Which of 11 films with (110) faces has an electron affinity of 3.7 eV, within 0.1 eV? To find out, we calculate the electron affinity with PBE in GPAW 26.7.0 for one candidate after another.

The band gap of each candidate is known from earlier calculations and is listed below.

```
candidate      crystal structure                     film  band gap (eV)
Mg2Pb(110)          antifluorite                    4.9 Å            0.3
KCl(110)               rock salt                   13.5 Å            4.3
MgO(110)               rock salt                   12.0 Å            2.1
InP(110)             zinc blende                   16.8 Å            0.9
CsTlBrCl(110)               P4mm                   13.7 Å            3.3
ZrPtSi(110)         half-Heusler                   10.8 Å            0.1
K6BrCl5(110)                P2/m                   11.8 Å            3.3
GaAs(110)                      –  10 Å, As at the surface            0.9
SiGe(110)                   Imm2          3.4 Å, H-capped            1.9
K2SiF6(110)                Fm-3m                    8.8 Å            6.6
Si(110)                  diamond         11.6 Å, H-capped            1.0
```

In earlier results for films with (110) faces, the electron affinity was mostly smaller when the band gap was larger. The next candidate is chosen with this in mind.

Starting with GaAs(110), we obtain 4.0 eV. Since the result exceeds the target, the next choice is Si(110), whose band gap of 1.0 eV is larger. It yields 3.7 eV. The search therefore ends with this crystal.